# Search over strain along [001] under uniaxial stress for the target minimum direct gap of Na3Ag2F5 (Immm)

At which strain along [001] under uniaxial stress does the minimum direct gap of Na3Ag2F5 (Immm) come to 1.441 eV, within 0.006 eV? Calculations with PBE in VASP answer this. Only the settings -2, -1, 0, +1 and +2 % can be run.

At 0 %, the first result is 1.388 eV. With the value too low and no direction yet known, the next setting is −2 %. Result: 1.330 eV.

From a straight line through the two latest results, the target falls at roughly +1.8 %. The closest available setting is +2 %. It yields 1.445 eV. The target of 1.441 eV is met within tolerance, and the search stops here.